How the biaxial strain in the plane normal to [001] must be set to reach the wanted band gap in GaN (wurtzite)

Find the biaxial strain in the plane normal to [001] that brings the band gap of GaN (wurtzite) to 1.72 eV within 0.02 eV. Calculations use PBEsol in the unnamed plane-wave code. The available settings are 0, +0.6, +1.2, +1.8, +2.4 and +3 %. Runs cannot be performed anywhere else.

We start at +0.6 % and obtain 1.84 eV. The value is above the target. With a single run the direction is unknown, so we try +1.8 %, which gives 1.67 eV. Linearly, the target would lie at about +1.45 %. The closest setting available is +1.2 %. It gives 1.75 eV. The search ends without a match. Settings +1.2 % and +1.8 % sit next to each other and bracket 1.72 eV, but both miss the tolerance. Of the two, +1.2 % comes closest with 1.75 eV. Interpolating linearly gives an estimate of about +1.43 % for the target.